Worked example: which of the crystals that contain tin has the wanted Drude plasma energy

Exercise: search 17 crystals that contain tin for a Drude plasma energy of 6.468 eV. The tolerance is 0.100 eV. We calculate one candidate at a time with r2SCAN in the unnamed plane-wave code. For each candidate, the Fermi velocity is known from earlier work. We list them here.

```json
[
  {"candidate": "LiInSn", "structure": "half-Heusler", "mean Fermi velocity (×10⁵ m/s)": 11.4},
  {"candidate": "SnSb", "structure": "rock salt", "mean Fermi velocity (×10⁵ m/s)": 14.5},
  {"candidate": "SnAs", "structure": "I4mm", "mean Fermi velocity (×10⁵ m/s)": 14.0},
  {"candidate": "InCuSn", "structure": "half-Heusler", "mean Fermi velocity (×10⁵ m/s)": 11.6},
  {"candidate": "NiPdSn2", "structure": "P-3m1", "mean Fermi velocity (×10⁵ m/s)": 7.8},
  {"candidate": "CoAuSn2", "structure": "P-3m1", "mean Fermi velocity (×10⁵ m/s)": 6.5},
  {"candidate": "AgPd2Sn", "structure": "P-6m2", "mean Fermi velocity (×10⁵ m/s)": 7.1},
  {"candidate": "NiSn", "structure": "NiAs type", "mean Fermi velocity (×10⁵ m/s)": 7.2},
  {"candidate": "InAuSn", "structure": "half-Heusler", "mean Fermi velocity (×10⁵ m/s)": 11.2},
  {"candidate": "NiAuSnSb", "structure": "P3m1", "mean Fermi velocity (×10⁵ m/s)": 7.3},
  {"candidate": "AuRhSn2", "structure": "P-3m1", "mean Fermi velocity (×10⁵ m/s)": 8.7},
  {"candidate": "NiCuSn", "structure": "P3m1", "mean Fermi velocity (×10⁵ m/s)": 6.1},
  {"candidate": "Ag3Sn", "structure": "I4/mmm", "mean Fermi velocity (×10⁵ m/s)": 9.6},
  {"candidate": "MgAgSn", "structure": "half-Heusler", "mean Fermi velocity (×10⁵ m/s)": 10.2},
  {"candidate": "NiAuSn2", "structure": "P-3m1", "mean Fermi velocity (×10⁵ m/s)": 7.8},
  {"candidate": "Cu3Sn", "structure": "I4/mmm", "mean Fermi velocity (×10⁵ m/s)": 10.3},
  {"candidate": "SnAs", "structure": "rock salt", "mean Fermi velocity (×10⁵ m/s)": 15.3}
]
```

Earlier results for crystals that contain tin show a trend. Those with a higher Fermi velocity mostly have a higher Drude plasma energy. We use this to guide the choice.

First we take InCuSn. Its Drude plasma energy is 7.646 eV. The result exceeds the target. The next candidate should have a lower Fermi velocity. We take NiAuSn2, whose Fermi velocity is 7.8 ×10⁵ m/s, and obtain 6.439 eV. This is within the tolerance. So this crystal is the one we were looking for.